The question addressed here is what biaxial strain in the (111) plane gives BaS (rock salt) a lattice thermal conductivity at 300 K of 7.55 W/(m K), within 0.08 W/(m K). It is answered by a sequence of PET-OMat-S+D3(BJ) calculations in UPET 0.3.1. Calculations are available only at the following settings: -1.5, -0.75, 0, +0.75 and +1.5 %.

The first run, at 0 %, gives 7.31 W/(m K). The result lies below the target. To establish the direction of the trend, a second run is performed at +0.75 %, with the result 7.15 W/(m K). As the last step increased the distance from the target, the direction is reversed and a run at -0.75 % follows. It yields 7.71 W/(m K). Between the neighbouring settings -0.75 % and 0 % the result passes the target of 7.55 W/(m K), but neither setting comes within the tolerance. The setting -0.75 % gives the closest value, 7.71 W/(m K). Interpolating linearly, the target would be reached at roughly -0.45 %.